Our question: at what shear strain between [0001] and [1-100] does the mean nearest-neighbour distance of Hf4TiNbN6 (P3m1) reach 2.172 Å, within 0.003 Å? We answer it with PET-OMat-S calculations in UPET. Runs are possible at 0, +1.8, +3.6 and +5.4 %, and at no other setting.

Our starting point is +3.6 %. There the value is 2.190 Å. The result lies above the target. One run gives no direction, so we test 0 %. That gives 2.228 Å. A linear estimate gives about +5.3 %. We pick +5.4 %, the closest available setting. The run gives 2.171 Å. That meets the tolerance. No further runs are needed.